**Finding the pressure that gives AlB3N4 (Pmm2) the volume per atom we want**

Our task is to find the pressure at which AlB3N4 (Pmm2) has a volume per atom of 9.381 Å³, within 0.050 Å³. We shall do this by running PBE+D3(BJ) calculations in VASP 6.6.1. You cannot pick any setting you like, though. A run can be carried out at 0, 1, 2, 3 and 4 GPa only.

The first run, at 1 GPa, gives 9.990 Å³.

At the moment the value is too high. It helps to recall that pressure lowers the volume per atom. Following this, we choose 2 GPa, and the result is 9.747 Å³.

The last step went the right way but not far enough, so we go further, to 3 GPa. This gives 9.550 Å³.

If we draw a straight line through the last two results, it meets the target at roughly 3.9 GPa. We therefore run at 4 GPa, the closest available setting, and get 9.384 Å³.

This lies within the tolerance, so the search is finished after four runs.